**Finding the strain along [0001] under uniaxial stress that gives Bi2TeSe2 (R-3m) a target band gap**

We look for the strain along [0001] under uniaxial stress at which Bi2TeSe2 (R-3m) has a band gap of 0.57 eV, within 0.01 eV, and run rev-vdW-DF2 calculations in VASP 6.6.1 to find it. A run is possible at 0, +1.2, +2.4 and +3.6 %, and at no setting in between or beyond.

A first run at 0 % returns 0.52 eV.

The search opens at the extreme setting, and the result falls short of the target. Settings on one side are all that is left, and the next run, at +2.4 %, yields 0.61 eV.

From a linear estimate through the last two points, the target lies near +1.3 %. We take +1.2 %, the nearest setting, and get 0.56 eV.

That matches the target of 0.57 eV within the tolerance, and the search ends after three runs.